## The volume per atom of crystals of space group Cm: a screening study

To identify which of 12 crystals of space group Cm has a volume per atom of 17.526 Å³, within 0.700 Å³, candidates are calculated singly with PBE in SIESTA 5.4.2. For every candidate, the mean atomic mass is known in advance, as listed here.

| candidate | mean atomic mass (u) |
|---|---|
| Al5InAs3P3 | 47.28 |
| Mg5Zn3TeSeS6 | 44.79 |
| GaInAsP | 72.61 |
| BaSrBi2Sb2 | 147.74 |
| Cd2FeAgTe4 | 112.37 |
| Cs2NaLiH4O4 | 30.31 |
| Hg4Se3S | 133.92 |
| K2BrClO6 | 28.95 |
| Cs2BrClO6 | 47.72 |
| Zr4Ti2NbMoSi8 | 54.64 |
| Al3NiCu3 | 47.18 |
| Rb2BrClO6 | 38.23 |

Earlier results for crystals of space group Cm show that a higher mean atomic mass mostly comes with a larger volume per atom. This trend guides the choice of candidates.

1. The calculation for Cd2FeAgTe4, chosen first, gives a volume per atom of 33.372 Å³.
2. With the result too high, the search turns to a lower mean atomic mass. K2BrClO6, with 28.95 u, gives 17.260 Å³.

This matches the target within the tolerance, so this crystal is the one sought.